In this example we search 9 crystals that contain gallium for one with a minimum direct gap of 0.79 eV, within 0.10 eV. Each candidate's minimum direct gap is calculated in turn with PBE in VASP.

Before we begin, it helps to look at the volume per atom of each candidate, known from earlier calculations.

```
candidate          volume per atom (Å³)
Al3GaIn2P2N4 (P1)                15.162
YGaO3 (P3m1)                     13.273
LuGa2InO6 (Cm)                   12.461
AlGaO3 (Pnma)                     9.636
Ga3SbP2 (Imm2)                   23.566
SrYGaO4 (I4mm)                   12.908
Sc3AlGaN5 (R3m)                  10.568
Al5GaN6 (P31m)                   10.818
Al4GaBN6 (P3m1)                  10.097
```

In earlier results for crystals that contain gallium, the volume per atom and the minimum direct gap mostly move in opposite directions, with a larger volume per atom going with a smaller minimum direct gap. This tells us which candidate to pick.

First, SrYGaO4: the calculation gives 4.06 eV.

The result is above the target, so the next candidate should have a larger volume per atom. We choose Ga3SbP2, with 23.566 Å³, and get 0.41 eV.

We are below the target, so we go to Al3GaIn2P2N4, whose volume per atom is smaller at 15.162 Å³. This gives 1.45 eV.

Let us take stock after three runs. The results and the rule we followed both point to volume per atom between 15.162 Å³ and 23.566 Å³ for the crystal we are looking for. Unfortunately, no untried candidate lies in that window, and so we stop. For the record, Ga3SbP2 came closest, with 0.41 eV.